The aim is to find the strain along [0001] under uniaxial stress at which the birefringence of BP (wurtzite) reaches 0.052, within 0.004. This is determined with r2SCAN calculations in the unnamed code. Runs are available at -3.6, -2.4, -1.2 and 0 % and at no intermediate or further settings.

At −3.6 %, the first calculation gives 0.025. With the first run at the edge of the range giving too low a value, the search could only move in one direction. −1.2 % was therefore used next and gave 0.063.

The straight line through the two most recent results crosses the target at about −1.9 %. At −2.4 %, the nearest setting available, the result is 0.043. Since −2.4 % and −1.2 % are neighbours and their results bracket 0.052 without either falling within the tolerance, no setting satisfies the search. The nearest result, 0.043, belongs to −2.4 %. By linear interpolation the target would be reached at about −1.9 %.